## Setting the volume per atom of ScGeSbTe4 (R3m) by varying the biaxial strain in the (0001) plane

The task is to find the biaxial strain in the (0001) plane that brings the volume per atom of ScGeSbTe4 (R3m) to 29.5 Å³, within 0.1 Å³. Each run is a calculation with r2SCAN+rVV10 in the unnamed code. Calculations are available only at the following settings: -2, -1, 0, +1 and +2 %.

We begin at -1 %. The result is 29.8 Å³. So far the result is too high. It is known that stretching a crystal usually gives it more volume. The search therefore moves to -2 %. The value there is 29.5 Å³. The result is close enough to 29.5 Å³. The search is complete after two runs.